Finding the pressure for a target density in Ni3B (Pnma)

At which pressure does the density of Ni3B (Pnma) come to 8.671 g/cm³, within 0.020 g/cm³? This is answered with calculations in VASP, using r2SCAN. The available settings are limited to 0, 3, 6 and 12 GPa.

We begin with a run at 0 GPa. This gives 8.469 g/cm³.

The current value is too low. From physics, pressure raises the density. The search therefore moves to 6 GPa. This run gives 8.665 g/cm³. This is within the tolerance of the target. The search stops here.